Using UPET 0.3.1 with PET-OMAD-S, candidates from 10 crystals that contain phosphorus are calculated one by one until the mean nearest-neighbour distance matches 2.357 Å within 0.040 Å.

Below, the known mean atomic mass of each candidate is listed:

```json
[
  {"candidate": "SnPbPCl (P2/m)", "mean atomic mass (u)": 98.1},
  {"candidate": "Al3Ga2P5 (I-4m2)", "mean atomic mass (u)": 37.5},
  {"candidate": "SrLiP (P6_3/mmc)", "mean atomic mass (u)": 41.8},
  {"candidate": "Ga5InAs4P2 (Pm)", "mean atomic mass (u)": 68.8},
  {"candidate": "Ga3P2N (Cmc2_1)", "mean atomic mass (u)": 47.5},
  {"candidate": "Ga3AsP2 (Cmc2_1)", "mean atomic mass (u)": 57.7},
  {"candidate": "Zn2PbAsP (P4mm)", "mean atomic mass (u)": 88.8},
  {"candidate": "GaInB6P4N4 (Cm)", "mean atomic mass (u)": 26.8},
  {"candidate": "CaTi4P6O24 (R-3)", "mean atomic mass (u)": 22.9},
  {"candidate": "Al2In3P5 (I-4m2)", "mean atomic mass (u)": 55.3}
]
```

Earlier results for crystals that contain phosphorus show that those with a higher mean atomic mass mostly have a larger mean nearest-neighbour distance, and this guides the choice.

First, Zn2PbAsP is calculated, giving 2.573 Å. The result is too high, so the search moves to a lower mean atomic mass. For Ga5InAs4P2, with 68.8 u, the value is 2.416 Å. The last two results, joined by a straight line, point to a mean atomic mass of about 61.3 u. Of those left, Ga3AsP2 with 57.7 u is nearest. It yields 2.368 Å. This crystal matches the target of 2.357 Å within the tolerance, so it is the one we were looking for.